At which pressure does the volume per atom of InAsO4 (Cmmm) reach 10.9 Å³, within 0.1 Å³? We answer this with PET-OMat-S calculations in UPET 0.3.1. Runs can be performed at 0, 2.5, 5 and 10 GPa, but not at any intermediate setting.

We start at 0 GPa, which gives 11.6 Å³.

The value we have is too high, and pressure lowers the volume per atom. This places the next run at 2.5 GPa, which returns 11.4 Å³.

Drawing a straight line through the latest two points puts the target near 8.8 GPa. At 10 GPa, the closest setting, the result is 10.9 Å³.

That result meets the target of 10.9 Å³ within the tolerance, and we stop after three runs.